Calculations with PBE, performed in VASP, are used to find the strain along [1-100] under uniaxial stress at which TaNbP2 (P-6m2) has a density of 8.82 g/cm³, allowing a deviation of 0.01 g/cm³. Calculations are available only at the settings -3, -2, -1 and 0 %.

The first run, at 0 %, gives 8.73 g/cm³. It is established that stretching a crystal usually lowers its density. Since the value so far is too low, the search moved to -2 %, where the calculation gave 8.82 g/cm³. That result is within the tolerance, and the search is complete after two runs.